This memo tracks a search: for Pr2CuO4 (I4/mmm), what biaxial strain in the (001) plane brings the mean nearest-neighbour distance to 2.2131 Å within 0.0020 Å? Each run uses PBE in VASP 6.6.1. We can run the calculations at 0, +0.8, +1.6 and +2.4 % and at no other settings.

Our first run is at 0 %. It comes out at 2.1893 Å. So far the result is too low. We know that stretching a crystal usually moves its atoms apart, so that points to +0.8 % as the next setting. It gives 2.2009 Å. From the last two runs, a linear estimate lands at about +1.64 %. The closest setting we can use is +1.6 %. Result: 2.2127 Å. Close enough to the target of 2.2131 Å, so we are done after three runs.